To find a crystal among 12 crystals of space group I-4 whose bulk modulus equals 74.2 GPa within 9.0 GPa, we calculated the bulk modulus candidate by candidate using PET-MAD-S 1.6 in UPET 0.3.1.

The candidates and their mean nearest-neighbour distance, taken from earlier calculations, are summarised in the following table.

| candidate | mean nearest-neighbour distance (Å) |
|---|---|
| Si5CN8 | 1.6441 |
| WMoPb2O8 | 1.9197 |
| AlPO4 | 1.5636 |
| ZrSi4C5 | 1.9135 |
| Al2HgTe4 | 2.6673 |
| MgHg4S5 | 2.5111 |
| Be2SiSnAs4 | 2.3179 |
| Si5PbN8 | 1.7562 |
| Cu2HgSnSe4 | 2.4674 |
| CaAlGaSe4 | 2.4701 |
| K2ZnSiSe4 | 2.5622 |
| MgCd4S5 | 2.4958 |

The choice of candidates was guided by earlier results for crystals of space group I-4, in which a larger mean nearest-neighbour distance mostly goes together with a lower bulk modulus.

The first candidate, Al2HgTe4, gives a bulk modulus of 30.4 GPa.

The value falls short of the target, and we therefore selected CaAlGaSe4, whose mean nearest-neighbour distance of 2.4701 Å is smaller. Its calculation gives 27.9 GPa.

Unexpectedly in light of the rule of thumb, CaAlGaSe4 brings the value further from the target, implying that more than the mean nearest-neighbour distance is involved. We then continued the search. As the value lies below the target, the search continued with Be2SiSnAs4, which has a smaller mean nearest-neighbour distance of 2.3179 Å and gives 70.0 GPa.

Its value matches the target of 74.2 GPa within the tolerance, so this is the crystal that was sought.